# A search over thickness of a film with (010) faces for the wanted mean nearest-neighbour distance of FeTe2 (Pnnm)

Here is the question. At which thickness of a film with (010) faces does the mean nearest-neighbour distance of FeTe2 (Pnnm) reach 2.5037 Å, within 0.0010 Å? We answer it with PET-MAD-S 1.6 calculations in UPET. Nothing between the listed points is computed. The available settings are 9.2, 12.3, 15.4 and 18.5 Å.

The search begins at 9.2 Å, which gives 2.4929 Å. At the extreme setting used first, the computed value is too low. The remaining settings lie on a single side, and 15.4 Å is taken next. It gives 2.5120 Å. The target lies between the results at 9.2 Å and 15.4 Å. So we try 12.3 Å, which is in between. It gives 2.5037 Å. That result falls inside the tolerance. The search ends here, with three runs in total.